A search among crystals that contain chlorine for a chosen effective electron mass

The question was which of 11 crystals that contain chlorine had an effective electron mass of 0.300 mₑ, within 0.020 mₑ. The effective electron mass was calculated with PBEsol in GPAW 26.7.0, one candidate at a time.

For each candidate, the minimum direct gap was available from previous calculations, as the table shows.

```
candidate            minimum direct gap (eV)
KPbIBrCl (Pmmm)                        1.121
Cs2CuBiCl6 (Fm-3m)                     1.764
Cs2Pb2Br3Cl3 (Pmmm)                    1.424
LiCl (rock salt)                       6.336
Mg4Cl5F3 (P-43m)                       3.406
Ba2NCl (R-3m)                          0.919
Ca2NCl (R-3m)                          2.249
Cs2Ge2Br3Cl3 (P4mm)                    0.458
Ca6P3Br2Cl (P31m)                      2.069
CsCuICl (P4/mmm)                       0.370
Li2AuCl3 (Cmcm)                        1.883
```

Previous results had indicated that, among crystals that contain chlorine, a larger minimum direct gap usually meant a larger effective electron mass, and candidates were chosen with this in view.

1. The first crystal calculated was Ca6P3Br2Cl. Its effective electron mass came out at 0.756 mₑ.
2. As the value was above the target, CsCuICl was calculated next, having a smaller minimum direct gap, 0.370 eV. It gave 0.307 mₑ.

With this, the crystal in question had been found, and the search concluded.